**A target bulk modulus among crystals of space group Pm that contain arsenic**

The question is which of 11 crystals of space group Pm that contain arsenic has a bulk modulus of 56.9 GPa. A tolerance of 3.0 GPa is allowed. Each candidate is calculated one at a time with SevenNet-l3i5 in SevenNet 0.13.0. The mean nearest-neighbour distance of every candidate is known from earlier calculations. It is shown below.

| candidate | mean nearest-neighbour distance (Å) |
|---|---|
| In8As3P5 | 2.60 |
| Al8As3P5 | 2.40 |
| In6SbAs3P2 | 2.65 |
| GaInAsN | 2.18 |
| Mn3FeAs4 | 2.36 |
| FeOsSb3As | 2.50 |
| Be2Si2As3P | 2.27 |
| Al3As3N8 | 1.82 |
| Al5GaSb3As3 | 2.56 |
| Ta2NbAs2P | 2.56 |
| Ga4Sb2AsP | 2.48 |

The choice rests on earlier results for crystals of space group Pm that contain arsenic. There, a larger mean nearest-neighbour distance mostly comes with a lower bulk modulus.

The first calculation is for Mn3FeAs4. It yields 110.2 GPa. Too high. The next candidate needs a larger mean nearest-neighbour distance. We take In6SbAs3P2, at 2.65 Å. The result is 47.2 GPa. A linear estimate asks for a mean nearest-neighbour distance of about 2.61 Å. Of the remaining crystals, In8As3P5 is nearest, with 2.60 Å. This gives 53.2 GPa. The value falls short of the target. We pick a smaller mean nearest-neighbour distance. Al5GaSb3As3 has 2.56 Å and yields 57.2 GPa. This crystal meets the target of 56.9 GPa. The search stops here.